Which of the films that contain arsenic has the wanted electron affinity?

I have 8 films that contain arsenic to choose from and want one with an electron affinity of 4.77 eV, within 0.04 eV. The electron affinity is calculated with HSE06 in VASP, candidate by candidate. The geometries were fixed in advance by a relaxation with r2SCAN, and these calculations used them as they were. From earlier calculations I already know the band gap of each candidate:

```
candidate           crystal structure    film  band gap (eV)
TaAs(110)                      I4_1md   6.1 Å           0.15
Ga2InSbAs2(100)                  Imm2   4.2 Å           2.00
PtSbAs(001)                     P2_13  12.4 Å           0.31
In3As2P(100)                    I-4m2   6.4 Å           1.08
AlGa4Sb2As3(11-20)                R3m   8.3 Å           1.48
Al4GaAsP4(11-20)                  R3m   5.8 Å           1.10
In2AsP(11-20)                     R3m  10.6 Å           1.53
AlTlAsP(11-20)                   P3m1   8.2 Å           1.56
```

Earlier results for films that contain arsenic show that those with a larger band gap mostly have a smaller electron affinity. I use this to guide my choice.

My first calculation is for AlTlAsP(11-20), and it gives 3.92 eV. That is too low, so I turn to a crystal with a smaller band gap: PtSbAs(001), whose band gap is 0.31 eV. It gives 4.79 eV. With this crystal I have found the one with 4.77 eV, after two runs in all.